We require the biaxial strain in the (100) plane that brings the mean nearest-neighbour distance of Mg2VGaP4 (I-4) to 2.3376 Å (tolerance 0.0009 Å). Runs were made with UPET at the PET-OMAD-S level. The settings that can be calculated are -1, 0, +1 and +2 %. Values in between cannot be run.

The first run, at 0 %, gives 2.3397 Å.
The value so far is too high. Since stretching a crystal usually moves its atoms apart, the next setting is −1 %, on the side this indicates. It gives 2.3350 Å.
The target of 2.3376 Å falls between the results for the neighbouring settings −1 % and 0 %. Neither is within tolerance, so the search closes with no setting found. The best available is 0 % at 2.3397 Å, and a straight-line estimate puts the target near −0.4 %.